Solution: the biaxial strain in the (0001) plane needed for a given density of Zr2HfNb2N5 (R3m)

We look for the biaxial strain in the (0001) plane that brings the density of Zr2HfNb2N5 (R3m) to 9.05 g/cm³, allowing a deviation of 0.02 g/cm³. Each run uses PBE in the unnamed plane-wave code. Keep in mind that the crystal can be computed at -1.6, -0.8, 0, +0.8 and +1.6 % only.

Starting at 0 %, we obtain 8.91 g/cm³. It is known that stretching a crystal usually lowers its density. Since the value so far is too low, this points the search toward -0.8 %, and that setting gives 8.98 g/cm³. A straight line through the last two runs reaches the target at about -1.60 %. The nearest available setting is -1.6 %, which gives 9.06 g/cm³. No more runs are needed, since this result is within the tolerance of the target.